**Adjusting the pressure to set the density of K2BaGeO4 (I-4)**

We look for the pressure that brings the density of K2BaGeO4 (I-4) to 4.4 g/cm³, with a tolerance of 0.1 g/cm³. The calculations use WC as implemented in SIESTA. Runs are only possible at the following settings: 0, 3, 6 and 12 GPa.

At 0 GPa, the starting point, the result is 3.7 g/cm³. So far the value is too low. Since pressure raises the density, the next run moves to the side that this points to, with 3 GPa, and gives 4.1 g/cm³.

A linear estimate from the last two results puts the target near 5.3 GPa. We therefore run at 6 GPa, the closest available setting, and obtain 4.4 g/cm³. That is within the tolerance, so the search stops here.